Among 13 films that contain nitrogen, a crystal with an ionisation energy of 5.5 eV (tolerance 0.1 eV) is sought. Each candidate is calculated separately with PBEsol in Quantum ESPRESSO.

The mean nearest-neighbour distance of each candidate, known from earlier calculations, is listed below.

```
candidate         crystal structure                    film  mean nearest-neighbour distance (Å)
Al3Ga2InN6(010)                  Cm                  14.4 Å                               1.8932
Ge2N2O(110)                  Cmc2_1                   9.8 Å                               1.7772
Y2Sc2AlPN4(010)                Imm2                   4.5 Å                               2.1089
AlGaInN3(001)                  P2_1                  14.7 Å                               1.9166
ZnGeN2(11-20)                   R3m                   8.0 Å                               1.8464
BaSrNF(11-20)                   R3m                   3.8 Å                               2.3853
Ca2AuN(110)                    Cmcm                   6.8 Å                               2.3811
In2PN(11-20)                    R3m                   5.7 Å                               2.2155
Ba9Sc2GaN9(0001)                  –  8 Å, Sc at the surface                               2.2911
GaAlN2(110)                  P4/mmm                   4.1 Å                               2.0332
ScAlGaN3(010)                  Imm2                   8.7 Å                               2.0713
ZnSiN2(11-20)                  P3m1                   9.1 Å                               1.7635
AlGaAsN(11-20)                 P3m1                   3.6 Å                               1.9598
```

For films that contain nitrogen, earlier results indicate that mean nearest-neighbour distance and ionisation energy mostly move in opposite directions: a larger mean nearest-neighbour distance goes with a lower ionisation energy. This relation is used to select candidates. The search begins with Ba9Sc2GaN9(0001), which gives 2.4 eV. Since the value falls short of the target, the search moves to a smaller mean nearest-neighbour distance. ZnGeN2(11-20), at 1.8464 Å, gives 5.5 eV. This crystal meets the criterion, which concludes the search.